At which share of Lu replaced by Sc does the lattice parameter a of LuOs2 (P6_3/mmc) reach 5.2150 Å, within 0.0030 Å? Calculations with r2SCAN in VASP answer the question. Calculations are available only at 0, 25, 50, 75 and 100 %.

The calculation at 75 %, the first in the series, gives 5.1825 Å. Too low so far. A second run at 100 % is needed to see which way to go, and it gives 5.1664 Å. The last two runs, joined by a straight line, point to about 25 %. The nearest setting on offer is 25 %. It gives 5.2143 Å. The result is within the tolerance, and with that the search is complete after three runs.